For ZnS (wurtzite), the shear strain between [11-20] and [1-100] is varied until the band gap is 2.577 eV within 0.004 eV. Each run is an r2SCAN calculation in GPAW. Structures were relaxed beforehand with PBE. Runs are possible only at 0, +1.2, +2.4 and +3.6 %.

At 0 % the result is 2.634 eV.

Result too high at the extreme setting used first. Only one side is left to try, starting with +1.2 %: 2.608 eV.

Following a straight line through the last two runs, about +2.6 % should hit the target. At +2.4 %, the nearest setting available, the result is 2.579 eV.

The search ends with this run, as the result lies within the tolerance.